Finding the share of Sb replaced by As at which GaInBiSb (R3m) reaches a given lattice parameter a

The task is to determine at which share of Sb replaced by As the lattice parameter a of GaInBiSb (R3m) comes to 4.5001 Å within 0.0090 Å. Each run is a PBEsol calculation in the unnamed code. In this exercise the calculations can be carried out only at the settings 0, 25, 50, 75 and 100 %, so the answer must be chosen from among these values.

The first run, at 100 %, gives 4.4071 Å.

The value from the first run, made at an extreme setting, is too low. Because no setting lies further out on that side, the search must turn toward the others, and the next run, with 75 %, gives 4.4582 Å.

If the last two results are joined by a straight line, the target falls at about 55 %. We calculate at 50 %, the available setting nearest to it, and get 4.5038 Å.

That is close enough to 4.5001 Å to meet the tolerance, and the search is therefore finished.